At which biaxial strain in the (100) plane does the density of PdPtSiGe (Pm) come to 11.11 g/cm³, within 0.02 g/cm³? This was determined from PET-MAD-S 1.6 calculations in UPET 0.3.1. Only the settings -4.5, -3, -1.5 and 0 % are accessible in the present set of runs.

Starting from 0 %, we obtain 10.69 g/cm³. At this stage the result was too low. It is known that stretching a crystal usually lowers its density, so -3 % was chosen next, giving 10.98 g/cm³. A straight line through the last two runs reaches the target at about -4.3 %. The nearest available setting, -4.5 %, gives 11.11 g/cm³. Since this result is within the tolerance, no further runs were needed. In total, the search took three runs.